**Search over pressure for a prescribed density of In3Ni2 (P-3m1)**

This section describes a search for the pressure that brings the density of In3Ni2 (P-3m1) to 9.150 g/cm³, within 0.050 g/cm³. All runs use PET-OMAD-S in UPET. The set of admissible settings is restricted to 0, 4, 8 and 16 GPa.

Starting at 0 GPa, the value obtained is 8.834 g/cm³.

With the value too low, the relation that pressure raises the density determines the side on which to continue. The run at 8 GPa returns 9.428 g/cm³.

On a linear estimate from the last two runs, the target lies near 4.3 GPa. The closest setting available is 4 GPa, and the result there is 9.151 g/cm³.

This value agrees with the target of 9.150 g/cm³ within the tolerance, so no further run is required.

All runs discussed in this section are collected in the following table, ordered as they were made.

```
pressure (GPa)	density (g/cm³)
0	8.834
8	9.428
4	9.151
```